The task is to find the biaxial strain in the (0001) plane at which the mean nearest-neighbour distance of LaPt3B (P6/mmm) reaches 2.4290 Å, within 0.0006 Å. This is answered by calculations with r2SCAN in GPAW. The settings for which runs can be made are limited to -1.6, -0.8, 0, +0.8 and +1.6 %. Values between or beyond these cannot be calculated.

At 0 %, the first calculation yields 2.4267 Å.

It is known that stretching a crystal usually moves its atoms apart. As the value so far is too low, the next setting lies on the side this indicates, and the run at +0.8 % gives 2.4290 Å. This is within the tolerance, and the search ends here.